This section locates, by r2SCAN+SOC calculations in the unnamed code, the biaxial strain in the (111) plane for which the density of NbRh3 (Cu3Au type) equals 11.70 g/cm³ within 0.03 g/cm³. Calculations are available only at -3, -2, -1 and 0 %.

We begin at 0 %, which gives 11.54 g/cm³. The value so far is too low. Since stretching a crystal usually lowers its density, the next run used −2 %, which gave 11.88 g/cm³. A straight line through the last two runs reaches the target at about −0.9 %. The nearest available setting, −1 %, gives 11.70 g/cm³. With this, the search for 11.70 g/cm³ is complete after three runs.

For reference, the table gives all runs in the sequence in which they were performed.

```
strain (%)	density (g/cm³)
0	11.54
-2	11.88
-1	11.70
```